### Searching crystals that contain indium for a target Young's modulus

Search among 12 crystals that contain indium for a Young's modulus of 22 GPa within 4 GPa, calculating one candidate at a time with MACE-MPA-0 in MACE.

Mean nearest-neighbour distance for each candidate, from earlier calculations:

| candidate | structure | mean nearest-neighbour distance (Å) |
|---|---|---|
| YSc3In2P5N | C2/m | 2.481 |
| AlGa3In2As5P | Cm | 2.493 |
| In2CuAg | Pmm2 | 2.833 |
| AlIn3Sb3N | P3m1 | 2.554 |
| LiInS2 | R3m | 2.485 |
| ScInAg2O4 | P-3m1 | 2.134 |
| InPO4 | Cmmm | 1.786 |
| In2CdO4 | spinel | 2.217 |
| In2PN | P-4m2 | 2.308 |
| AlGaIn2Sb4 | P3m1 | 2.743 |
| Ga2In4SbAs2P3 | Cm | 2.531 |
| Ga3In5Ir4 | P-43m | 2.686 |

For crystals that contain indium, earlier results link a larger mean nearest-neighbour distance mostly to a lower Young's modulus, which guides the next choice.

YSc3In2P5N first: 106 GPa. To bring the result down, In2CuAg was tried, having a larger mean nearest-neighbour distance of 2.833 Å. It gives 23 GPa. That meets the target. The search ends with this crystal after two runs.